The task is to find which of 13 crystals of space group Pmm2 that contain arsenic has a maximum zone-centre phonon frequency without LO shift of 253.74 cm⁻¹, within 10.00 cm⁻¹. For this, the maximum zone-centre phonon frequency without LO shift of one candidate after another is calculated with PBEsol, using VASP 6.6.1. Earlier calculations have provided the mean nearest-neighbour distance of all candidates. They are collected in the following table.

```
candidate    mean nearest-neighbour distance (Å)
TaNb3As2N2                                 2.383
GaSbAsP                                    2.469
GaTlAsP                                    2.466
Nb2AsP                                     2.548
CaMgAsCl                                   2.638
GaBSbAs                                    2.279
Ga4SbAsP2                                  2.420
AlInAsP                                    2.451
Ga2In2Bi3As                                2.705
Al5GaAs6                                   2.458
AlInBiAs                                   2.611
BaCaAsI                                    2.955
GaIn3SbAs3                                 2.583
```

From earlier results it is known that, for crystals of space group Pmm2 that contain arsenic, the maximum zone-centre phonon frequency without LO shift is mostly lower when the mean nearest-neighbour distance is larger. This rule, which is limited to crystals of space group Pmm2 that contain arsenic, is followed here.

The calculation is first made for TaNb3As2N2, giving 509.89 cm⁻¹. The result lies above the target. For this reason Ga2In2Bi3As is taken next, as its mean nearest-neighbour distance is larger (2.705 Å). A value of 200.64 cm⁻¹ is obtained. By a linear estimate through the last two points, a mean nearest-neighbour distance of about 2.650 Å would be needed. Of the candidates not yet calculated, CaMgAsCl comes nearest, at 2.638 Å, and its result is 332.71 cm⁻¹. Here a search is seen to end without a result. The guiding rule and the values obtained so far suggest that the wanted mean nearest-neighbour distance lies between 2.638 Å and 2.705 Å. However, no remaining candidate has a mean nearest-neighbour distance in this window, so no further run is made. The closest value, 200.64 cm⁻¹, belongs to Ga2In2Bi3As.